Search over biaxial strain in the (0001) plane for a target strain normal to the plane in SiSn7 (P3m1)

The aim is to determine the biaxial strain in the (0001) plane for which SiSn7 (P3m1) attains a strain normal to the plane of −1.10 %, within a tolerance of 0.20 %. The calculations are carried out in SevenNet with SevenNet-0. Calculations are available only at the following settings: -1.5, -0.75, +0.75 and +1.5 %.

The search begins at −1.5 %, where the result is 1.60 %. So far the result is too high. It is known that a crystal that is stretched in a plane usually gets thinner across it. The search therefore moves to −0.75 %, which yields 0.78 %. From the last two runs, a linear estimate puts the target at about +0.97 %. Of the settings available, +0.75 % lies closest, and there the result is −0.79 %. The change went the right way but fell short of the target. The setting is therefore moved further, to +1.5 %, where the result is −1.57 %. No available setting meets the tolerance. The target of −1.10 % lies between the results for the neighbouring settings +0.75 % and +1.5 %, but neither is close enough. The closer of the two is +0.75 %, with −0.79 %. Linear interpolation between the two results reaches the target at about +1.05 %.